### Finding the biaxial strain in the (0001) plane that gives YGa3In2N6 (P3m1) a chosen in-plane stress

Our target is an in-plane stress of -4.48 GPa for YGa3In2N6 (P3m1), with a tolerance of 0.40 GPa. The setting we vary is the biaxial strain in the (0001) plane, and each run uses PET-MAD-S 1.6+D3(BJ) in UPET. The available settings are -1.5, -0.75, +0.75 and +1.5 %. Calculations at any other setting cannot be requested.

At +1.5 %, the first calculation gives 3.85 GPa. The next run uses -0.75 %. It was chosen because the value so far is too high and because more stretching needs more tensile stress. The result is -2.11 GPa. From a straight line through the last two points, the target should lie near -1.64 %. The nearest setting we can use is -1.5 %, and it gives -4.36 GPa. The result is within the tolerance, which ends the search.